At which strain along [100] under uniaxial stress does the volume per atom of ScInN2 (Pna2_1) come to 14.761 Å³, within 0.007 Å³? This was determined from PBEsol calculations in Quantum ESPRESSO 7.5. Runs can only be performed at the following settings: -2.4, -1.2, 0, +1.2 and +2.4 %.

The first run, at -2.4 %, gives 14.683 Å³. The value so far is too low. Since stretching a crystal usually gives it more volume, the next run uses 0 %, which gives 14.764 Å³. That lies within the tolerance, and no further runs were needed.